Which of 11 crystals that contain yttrium has a band gap of 1.42 eV, within 0.06 eV? We calculate the band gap with PBE in VASP, one candidate at a time. The table lists the mean nearest-neighbour distance of every candidate, taken from earlier calculations.

```
candidate          mean nearest-neighbour distance (Å)
La2YTiO6 (P3m1)                                 2.2758
YSc2Al3N6 (Cm)                                  2.0255
Y3Al2InN6 (P3m1)                                2.0652
YAl7N8 (P3m1)                                   1.9263
YTlPdO4 (I4mm)                                  2.1669
Y2GaCd2As (Amm2)                                2.9537
YSc3In2N6 (Cm)                                  2.2618
Y3InN4 (C2/c)                                   2.3998
YZr2Al3Ni3 (Imm2)                               2.6014
YAl2N3 (Immm)                                   2.0798
YSc2Al2N5 (R-3m)                                2.1905
```

In crystals that contain yttrium, a larger mean nearest-neighbour distance usually comes with a smaller band gap, according to earlier results. The search relies on this.

The first calculation treats YSc2Al2N5 and yields 0.46 eV.

The value is too low. Next comes YAl7N8, with a smaller mean nearest-neighbour distance of 1.9263 Å, and it gives 2.64 eV.

A linear estimate points to a mean nearest-neighbour distance of roughly 2.0742 Å. The closest remaining candidate is YAl2N3, with 2.0798 Å. It yields 1.38 eV.

This crystal meets the target of 1.42 eV. The search ends after three runs.